Which of these 12 crystals of space group I4/mmm has a density of 5.13 g/cm³, within 0.30 g/cm³? We calculate the density one candidate at a time with MACE-MPA-0 in MACE 0.3.16. We already have the mean atomic mass of each candidate, shown below.

```
candidate  mean atomic mass (u)
Ta                        180.9
BaPd2As2                  100.0
LaC2                       54.3
Ba2PdPbO4                  81.5
LaN2                       55.6
K2Na2Br2O                  42.9
As2SeO2                    52.2
Zr2Hf3N5                   78.8
BaFe2P2                    62.2
Ge4SnS5                    57.0
Zr4P4C                     55.6
Pb3SeS2                   127.4
```

The choice follows a trend seen for crystals of space group I4/mmm. Earlier results show that a higher mean atomic mass mostly comes with a higher density.

For Zr2Hf3N5, the first candidate, the density is 11.00 g/cm³. Above the target, so a lower mean atomic mass is next: K2Na2Br2O with 42.9 u. Result: 2.48 g/cm³. A straight line through the last two results puts the target at a mean atomic mass of about 54.1 u. The nearest remaining candidate is LaC2, at 54.3 u, and it gives 5.25 g/cm³. That is close enough to 5.13 g/cm³. This crystal is the answer, and the search took three runs.